A target surface energy among films that contain sodium

Target: a surface energy of 0.363 J/m², within 0.040 J/m², among 13 films that contain sodium. Each candidate is calculated in turn using PET-OMat-S in UPET 0.3.1.

Below is the mean nearest-neighbour distance of each candidate, taken from earlier calculations.

| candidate | crystal structure | film | mean nearest-neighbour distance (Å) |
|---|---|---|---|
| NaYS2(11-20) | R-3m | 6.0 Å | 2.688 |
| Na4AgCl5(100) | Immm | 8.0 Å | 2.679 |
| Na2SO4(001) | Fddd | 15.4 Å | 1.741 |
| NaC(110) | I4_1/acd | 7.2 Å | 1.902 |
| NaCrS2(11-20) | R-3m | 7.1 Å | 2.437 |
| Na2PtC2(11-20) | P-3m1 | 4.5 Å | 1.899 |
| KNa2Cl3(010) | Immm | 14.8 Å | 2.884 |
| Na3AlGeSe(010) | Ima2 | 6.9 Å | 2.792 |
| NaSbSeS(11-20) | R3m | 6.1 Å | 2.592 |
| Na3I2Br(11-20) | P-6m2 | 8.6 Å | 3.001 |
| NaI(001) | rock salt | 12.8 Å | 3.208 |
| NaCoO2(11-20) | P6_3/mmc | 4.4 Å | 1.944 |
| NaNiO2(100) | C2/m | 7.5 Å | 1.997 |

For films that contain sodium, earlier data link a larger mean nearest-neighbour distance to a lower surface energy in most cases, and this steers the selection.

The first candidate is Na4AgCl5(100), with a surface energy of 0.287 J/m². As the value is below the target, NaSbSeS(11-20) is chosen next for its smaller mean nearest-neighbour distance of 2.592 Å. It yields 0.389 J/m². That matches the target of 0.363 J/m² within the tolerance, so this is the crystal looked for, found after two runs.